To identify the biaxial strain in the (001) plane giving a strain normal to the plane of 1.1 % (tolerance 0.2 %) for Cs2PbCl6 (Fm-3m), we performed PBEsol calculations in Quantum ESPRESSO at several settings. Runs are available at -2.4, -1.2, +1.2 and +2.4 % and at no other settings.

The initial setting of +1.2 % results in -1.2 %. The value obtained so far is too low. Since a crystal that is stretched in a plane usually gets thinner across it, the next run was made at -1.2 %, which gives 1.1 %. As this falls within the tolerance, the search stops, having taken two runs in total.